Screening films that contain carbon for a chosen surface energy

We search 13 films that contain carbon for one with a surface energy of 3.36 J/m², within 0.05 J/m². Each candidate is calculated separately with PBE in VASP.

Earlier calculations provide the following values of mean nearest-neighbour distance for the candidates.

| candidate | crystal structure | film | mean nearest-neighbour distance (Å) |
|---|---|---|---|
| TaW2CN2(010) | Amm2 | 17.6 Å | 2.169 |
| SiC(11-20) | P3m1 | 4.6 Å | 1.687 |
| BaMgC2O6(11-20) | R-3m | 5.1 Å | 1.501 |
| TiAlC2(10-10) | R-3m | 4.4 Å | 1.871 |
| Ti3VCN(100) | Imm2 | 6.1 Å | 2.008 |
| SiC3(11-20) | R3m | 8.5 Å | 1.590 |
| TaAlSiC(11-20) | R3m | 6.1 Å | 2.128 |
| NbCr3C4(100) | C2/m | 14.4 Å | 1.972 |
| ZrWC(11-20) | P3m1 | 4.7 Å | 2.104 |
| ScVC2(11-20) | R-3m | 4.6 Å | 2.056 |
| NbSiC2(11-20) | R3m | 4.8 Å | 1.895 |
| Nb2CN(11-20) | P3m1 | 6.6 Å | 1.990 |
| Hf3CN2(100) | C2/m | 14.6 Å | 2.223 |

Earlier results show a trend for films that contain carbon. A larger mean nearest-neighbour distance usually comes with a higher surface energy. We choose candidates with this in mind.

For ScVC2(11-20), the first candidate, the surface energy is 2.73 J/m². Below target. Hf3CN2(100) has a larger mean nearest-neighbour distance, 2.223 Å, and gives 3.38 J/m². The result meets the target of 3.36 J/m², so this is our crystal.